I ask at which strain along [0001] under uniaxial stress the mean nearest-neighbour distance of Al5GaN6 (P3m1) reaches 1.9053 Å, within 0.0008 Å, and answer this with PBEsol calculations in VASP. For this question I was limited to -2.4, -1.2, 0, +1.2 and +2.4 %.

My first run, at +1.2 %, gives 1.9021 Å.

At this point my result was too low. It is known that stretching a crystal usually moves its atoms apart, so the next setting I chose was +2.4 %, and it yielded 1.9053 Å. The result agrees with 1.9053 Å within the tolerance, which concluded the search. In total I made two runs.